Which of 11 crystals of space group P-6m2 has an elastic constant C12 of 102.2 GPa, within 4.0 GPa? We calculate elastic constant C12 for one candidate at a time, at the PET-OMat-S level with UPET.

The table below lists the mean nearest-neighbour distance of each candidate, known from earlier calculations.

```
candidate	mean nearest-neighbour distance (Å)
Ni2Cu3Ag3	2.47
HfTi3AlN3	2.22
MgTiIn2N4	2.09
InAg9Sn2	2.94
Mn2TeSe	2.74
Ti4ZnGeC2	2.29
Na6SeC	2.71
Ti6CrSiC4	2.21
CsBa2PCl2	3.34
Ba2ScAsC	2.81
CuAgSn2	2.69
```

The choice of candidates relies on a trend from earlier results for crystals of space group P-6m2: a larger mean nearest-neighbour distance mostly goes with a lower elastic constant C12.

First in line is Mn2TeSe, with an elastic constant C12 of 16.2 GPa. Since the value is too low, MgTiIn2N4 is tried next, having a smaller mean nearest-neighbour distance of 2.09 Å. It yields 169.8 GPa. Linear estimation from the latest pair suggests a mean nearest-neighbour distance near 2.38 Å, so Ti4ZnGeC2 (2.29 Å) is next, yielding 87.5 GPa. From a straight line through the two latest points, the target lies near a mean nearest-neighbour distance of 2.25 Å. We calculate HfTi3AlN3, at 2.22 Å, and obtain 99.9 GPa. This crystal is the one sought, and the search ends after four runs.